The question is at which pressure the lattice parameter a of BaZrAl2O6 (P2_1/c) reaches 5.46 Å, within 0.01 Å. I answer it with PBEsol calculations in VASP 6.6.1. The available runs cover 0, 2.5, 5 and 10 GPa, with nothing in between.

The first run, at 0 GPa, gives 5.50 Å. At this point the result is too high, and pressure usually shortens the lattice parameters. That points to 5 GPa, and the run there gives 5.42 Å.

Drawing a straight line through the last two results, I expect the target near 2.5 GPa. I run the nearest available setting, 2.5 GPa, and get 5.46 Å. This meets the target 5.46 Å within the tolerance, so no further runs are needed.